# The biaxial strain in the plane normal to [001] that brings Ge (I4/mmm) to the wanted pressure

For Ge (I4/mmm), I look for the biaxial strain in the plane normal to [001] at which the pressure comes to 0.3 GPa, within 0.1 GPa, using PBE in the unnamed code. The available runs cover -4.77, -2.6, -0.75, -0.14, +0.26, +0.82, +1.76 and +3.74 %, with nothing in between.

At -2.6 %, the first run comes out at 1.9 GPa. So far the value comes out too high. I choose +0.26 % next because stretching a crystal lowers the pressure in it, and it gives -0.2 GPa. A straight line through the last two results points to about -0.42 %. I run -0.14 %, the closest setting available, and it gives 0.1 GPa. The results at -2.6 % and -0.14 % lie on either side of the target, so -0.75 % is next. It gives 0.6 GPa. Although 0.3 GPa falls between the results for the neighbouring settings -0.75 % and -0.14 %, neither of them comes within the tolerance, so the search ends without a match. Of the two, -0.14 % comes closest with 0.1 GPa, and interpolating linearly between them puts the target near -0.38 %.